This section determines the pressure that brings the lattice parameter a of Ba3Ti2SnO9 (Cmmm) to 5.6652 Å within 0.0050 Å. The calculations use PBEsol+U in SIESTA. We can run the calculation only at 0, 2.5, 5 and 10 GPa.

The search opens with a run at 0 GPa. It yields 5.7178 Å. The value so far is too high. Since pressure usually shortens the lattice parameters, the next run moves to 2.5 GPa, which gives 5.6902 Å. Drawing a straight line through the last two results, we expect the target at about 4.8 GPa. The nearest setting we can use is 5 GPa, which yields 5.6650 Å. This lies within the tolerance, and the search ends after three runs.